This entry seeks a crystal with a substitution energy of 1.459 eV, within 0.200 eV, among 12 tin-doped crystals. Each candidate is calculated in turn with PBE, using VASP 6.6.1. The distance to the site's neighbours of each candidate is known from earlier calculations and is listed below.

| candidate | crystal structure | defect | mean distance to neighbours (Å) |
|---|---|---|---|
| Al3GaAsP3 | Pmm2 | Sn-doped, cell of 32 atoms | 2.571 |
| PdSbS | P2_13 | Sn-doped, cell of 24 atoms | 2.657 |
| GaInBAs3 | P3m1 | Sn-doped, cell of 24 atoms | 2.491 |
| GeC7 | P-43m | Sn-doped, cell of 64 atoms | 1.934 |
| AlGaIn2O6 | P-6m2 | Sn-doped, cell of 30 atoms | 2.140 |
| Al5InN6 | P31m | Sn-doped, cell of 36 atoms | 2.148 |
| Si3N4 | P6_3/m | Sn-doped, cell of 28 atoms | 1.986 |
| Sc2AlInO6 | R3 | Sn-doped, cell of 40 atoms | 2.289 |
| TaNbO5 | Cm | Sn-doped, cell of 28 atoms | 2.078 |
| CaAl2 | cubic Laves | Sn-doped, cell of 24 atoms | 2.947 |
| LiBiF6 | R-3 | Sn-doped, cell of 32 atoms | 2.003 |
| BaAlGe | P-6m2 | Sn-doped, +2.25% biaxial strain in the (0001) plane, cell of 24 atoms | 2.745 |

Among tin-doped crystals, a larger distance to the site's neighbours has mostly gone with a lower substitution energy in earlier results, and the choice is guided by this. Sn-doped GaInBAs3 is taken first. Its substitution energy is 0.001 eV. With the result below the target, Sn-doped Sc2AlInO6 follows, having a distance to the site's neighbours of 2.289 Å, which is smaller. Its result is 1.485 eV. That result is within the tolerance, and this crystal is therefore the one sought.